Among 12 crystals that contain zirconium, one with an effective electron mass of 1.203 mₑ, within 0.040 mₑ, is sought. Calculations with LDA in SIESTA are run one candidate at a time. All structures come from an earlier relaxation with PBE. We start from known values of the band gap. Earlier calculations give them for all candidates, as listed below.

```
candidate           band gap (eV)
ZrSi4GeN8 (Pm)              2.322
Ba2ZrTiO6 (P4/mmm)          2.100
Ba2SrZr3O9 (Cmmm)           3.008
ZrGeO4 (P-4m2)              0.742
ZrTiPb2O6 (P4/mmm)          1.604
SrCaZr2Nb4O16 (C2)          3.017
Sr2ZrPbO6 (P4/mmm)          0.373
ZrTiO4 (I4_1/amd)           3.244
ZrSi5N8 (I-4)               3.117
ZrGeO4 (Cmmm)               1.025
ZrSiGe2O6 (P4/mmm)          0.878
KZr2BiO6 (C2/m)             2.938
```

Among crystals that contain zirconium, a larger band gap mostly goes with a larger effective electron mass. This follows from earlier results and guides the search.

The search begins with Sr2ZrPbO6. Its effective electron mass is 0.192 mₑ.

The value falls short of the target. ZrSi5N8, whose band gap is larger at 3.117 eV, is calculated next. It gives 0.989 mₑ.

This is too low, so the next candidate has a larger band gap: ZrTiO4, with 3.244 eV. It gives 1.216 mₑ.

This is the crystal we were looking for. No more candidates are needed.